At what pressure would the mean nearest-neighbour distance of MoSnO5 (Amm2) reach 1.872 Å, within 0.001 Å? Calculations with r2SCAN+D3(BJ) in the unnamed code were used to find out. Only a fixed set of settings was available for the simulations: 0, 5, 10 and 15 GPa.

The search began at 10 GPa, which gave 1.862 Å.

With the current value too low, the search drew on a basic fact: pressure usually brings the atoms closer together. Following it, the next run was made at 5 GPa and gave 1.872 Å.

This result fell within the tolerance, so no further runs were needed. In all, the search took two runs.